### The substitution energy of bromine-doped crystals and the search for a target value

This section describes a search among 9 bromine-doped crystals for a substitution energy of 1.23 eV, allowing 0.05 eV. Candidates are calculated one at a time with PET-OMAD-S in UPET.

As a starting point, earlier calculations supply the distance to the site's neighbours of each candidate, summarised below.

| candidate | crystal structure | defect | mean distance to neighbours (Å) |
|---|---|---|---|
| V5S4 | I4/m | Br-doped, cell of 27 atoms | 2.5388 |
| ZnS | zinc blende | Br-doped, cell of 32 atoms | 2.6137 |
| ZnHgS2 | P6_3mc | Br-doped, cell of 32 atoms | 2.7752 |
| Cu4SeO | P-43m | Br-doped, cell of 24 atoms | 2.2454 |
| Cu3Se2 | Cmm2 | Br-doped, cell of 30 atoms | 2.7934 |
| KNbSe2 | P6_3/mmc | Br-doped, −2% biaxial strain in the (0001) plane, cell of 32 atoms | 2.6894 |
| Li2Cu2TeSe | P4mm | Br-doped, cell of 24 atoms | 2.8917 |
| WS2 | – | Br-doped, sheet, cell of 36 atoms | 2.5865 |
| TlMo6Se8 | R-3 | Br-doped, cell of 30 atoms | 2.5502 |

For bromine-doped crystals, earlier results indicate that the substitution energy is mostly lower where the distance to the site's neighbours is larger. The choice of candidates follows this trend.

The first candidate is Br-doped ZnS. Its substitution energy is 1.01 eV. We are below the target, so a crystal with a smaller distance to the site's neighbours comes next. For Br-doped V5S4, with 2.5388 Å, the value is 2.23 eV. If the value changed linearly with the distance to the site's neighbours, the target would lie at about 2.6002 Å. Of the candidates still open, Br-doped WS2 (2.5865 Å) is the closest, and it gives 1.26 eV. With this value inside the tolerance, the search is complete after three runs, and this crystal is the one sought.